Using SevenNet-0 in SevenNet 0.13.0, the density is calculated for one candidate after another, in order to find which of 13 crystals that contain carbon reaches 10.77 g/cm³ within 0.30 g/cm³. For each candidate, the already known mean atomic mass is listed below.

| candidate | mean atomic mass (u) |
|---|---|
| TaNbCN (Pmm2) | 74.97 |
| Ta3VC4 (R-3m) | 80.23 |
| Ti3VC4 (Pm-3m) | 30.32 |
| Y2C3 (I-43d) | 42.77 |
| HfTi2C3 (Immm) | 51.71 |
| Hf2Nb3CN4 (Immm) | 70.37 |
| Ta2NbC3 (Amm2) | 81.81 |
| V2GeC (R3m) | 46.63 |
| CaPbB4C4 (I422) | 33.86 |
| TiNb2C (R-3m) | 61.42 |
| Ti2NbAlC2 (P3m1) | 39.94 |
| Zr2TaC (P6_3/mmc) | 93.85 |
| SiPbC2 (R3m) | 64.83 |

Since earlier results for crystals that contain carbon show that a higher mean atomic mass mostly accompanies a higher density, this relation serves as a guide in choosing among the candidates. The first candidate is HfTi2C3, whose density comes out as 7.76 g/cm³. As the value falls short of the target, the next candidate should have a higher mean atomic mass. This is TaNbCN, at 74.97 u, which gives 10.88 g/cm³. This crystal is therefore the one sought, and the search ends.